For a set of 10 crystals of space group Cm, a candidate with a density of 6.439 g/cm³, within 0.200 g/cm³, was sought. The calculations were performed with MACE 0.3.16 and MACE-MPA-0, one candidate at a time. The following table gives the known mean atomic mass for each candidate.

```
candidate    mean atomic mass (u)
Al5InAs3P3                  47.28
Ga3B3AsN5                   32.21
Al4Rh3                      59.52
GaIn5As6                    91.11
TaNb3As6P2                  80.93
ZnCuO2                      40.23
Al3GaSbAs2P                 56.66
MgSiO3                      20.08
La2LuYO6                    63.77
Ta3Nb2N5                    79.87
```

The choice of the next candidate was based on earlier results for crystals of space group Cm, according to which a higher mean atomic mass is mostly accompanied by a higher density. A value of 3.914 g/cm³ was obtained for the first candidate, Al3GaSbAs2P. The value being below the target, the next candidate was Ta3Nb2N5, which has a higher mean atomic mass (79.87 u). It gave 12.161 g/cm³. According to a linear estimate, the target corresponded to a mean atomic mass of about 63.77 u. The next candidate was La2LuYO6 (63.77 u), which gave 7.117 g/cm³. A straight line through the last two results put the target at a mean atomic mass of about 61.61 u. Of the candidates left, Al4Rh3 came nearest, at 59.52 u, and gave 6.569 g/cm³. Since this result lies within the tolerance, the search was concluded with this crystal.